At which biaxial strain in the (001) plane does the volume per atom of CaMgAsI (Pmm2) come to 36.4 Å³, within 0.1 Å³? This was determined from AM05 calculations performed in Quantum ESPRESSO 7.5. Runs are available at 0, +1, +2 and +3 % and at no other settings.

An initial calculation at +3 % returned 37.0 Å³. The next setting, +2 %, was selected on physical grounds: the value so far was too high, and stretching a crystal usually gives it more volume. This run gave 36.9 Å³. The last step moved in the right direction but not far enough, so the next calculation was made further on, at +1 %. It gave 36.7 Å³. A linear estimate based on the last two runs places the target near -0.5 %. We therefore calculated at 0 %, the closest available setting, and obtained 36.4 Å³. With this value inside the tolerance, the search was concluded.